# Screening crystals of space group R-3m that contain germanium for a given shear modulus

We search 12 crystals of space group R-3m that contain germanium for a shear modulus of 48.5 GPa, within 5.0 GPa, calculating one candidate after another with PET-MAD-S 1.6 as implemented in UPET 0.3.1. From earlier calculations, we have the following values of volume per atom for the candidates.

```
candidate  volume per atom (Å³)
HgGeTe2                    27.6
Ru2SiGe                    13.0
TiVGe2                     16.2
GeSnS2                     22.3
SiGe                       21.4
Sc2GeS                     19.5
Si3Ge3N8                    9.0
Ge5SnN8                    10.5
Ge2SeS                     21.2
GeSn5N8                    12.6
ZnGeSe2                    20.5
ZnGeTe2                    25.0
```

Earlier work on crystals of space group R-3m that contain germanium suggests a helpful rule for them: where the volume per atom is larger, the shear modulus is mostly lower. This guides the choice. We begin with GeSn5N8, whose shear modulus comes out as 107.0 GPa. That is too high, so we turn to a crystal with a larger volume per atom: TiVGe2, whose volume per atom is 16.2 Å³. It gives 65.1 GPa. From a linear estimate based on the last two results, the target lies at a volume per atom of about 17.6 Å³. Among those left, Sc2GeS is nearest (19.5 Å³) and gives 48.9 GPa. That makes it the crystal the search was after, and it ends after three runs.